The question is which of 11 crystals of space group Cm has a mean nearest-neighbour distance of 2.85 Å, within 0.03 Å. I calculate the mean nearest-neighbour distance with SevenNet-0+D3(BJ) in SevenNet 0.13.0, one candidate at a time. Each candidate's mean atomic mass, already known beforehand, is in the table below.

| candidate | mean atomic mass (u) |
|---|---|
| Y3Al2In3N8 | 49 |
| Bi2Sb2Te3S3 | 114 |
| ZrHf2Se4S2 | 92 |
| ZrTi3S4O4 | 36 |
| CdHg3Se4 | 129 |
| AlGaS3 | 39 |
| Sn3Se4S2 | 82 |
| GaIn4Sb3As2 | 104 |
| GdAl2GaO6 | 38 |
| ZnSnO2 | 54 |
| Y3Ga2In3N8 | 54 |

Earlier results for crystals of space group Cm show that those with a higher mean atomic mass mostly have a larger mean nearest-neighbour distance, and I use that to guide the choice.

1. First comes ZnSnO2. Its mean nearest-neighbour distance is 2.09 Å.
2. Too low, so I move to a higher mean atomic mass. Bi2Sb2Te3S3 has 114 u and comes out at 2.86 Å.

This meets the target 2.85 Å within the tolerance, and the search ends with this crystal.